Question: which of these 8 films that contain tantalum reaches a density of states near the Fermi level of 0.588 states/eV per atom, within 0.040 states/eV per atom? We answer it with PBEsol in SIESTA, one candidate per run. Earlier calculations give the mean nearest-neighbour distance of each candidate. The table lists them.

```
candidate,crystal structure,film,mean nearest-neighbour distance (Å)
TaP(11-20),WC type,10.0 Å,2.483
TaW(110),–,"9 Å, Ta at the surface",2.730
TaNbCN(010),Pmm2,11.0 Å,2.144
TaHgS2(11-20),R-3m,9.9 Å,2.480
Hf3Ti2Ta4(100),–,"7 Å, Ta at the surface",2.816
Ti2Ta(11-20),–,"9 Å, Ta at the surface",2.709
TaAl3(100),–,"8 Å, Al at the surface",2.699
Ta2Al3In3(100),–,"8 Å, In at the surface",2.757
```

Among films that contain tantalum, the density of states near the Fermi level is mostly higher where the mean nearest-neighbour distance is larger. This is known from earlier results. We choose candidates with it in mind.

1. Candidate 1 is Hf3Ti2Ta4(100). We get a density of states near the Fermi level of 1.520 states/eV per atom.
2. The result is too high. Next comes a crystal with a smaller mean nearest-neighbour distance. We take TaHgS2(11-20) (2.480 Å) and get 0.272 states/eV per atom.
3. The result is too low, so we go to a larger mean nearest-neighbour distance. The next candidate is TaAl3(100) (mean nearest-neighbour distance 2.699 Å). We get 0.523 states/eV per atom.
4. We draw a straight line through the last two results. It points to a mean nearest-neighbour distance of about 2.756 Å. The closest remaining crystal is Ta2Al3In3(100) (2.757 Å). Its result is 0.609 states/eV per atom.

This is the crystal we were looking for.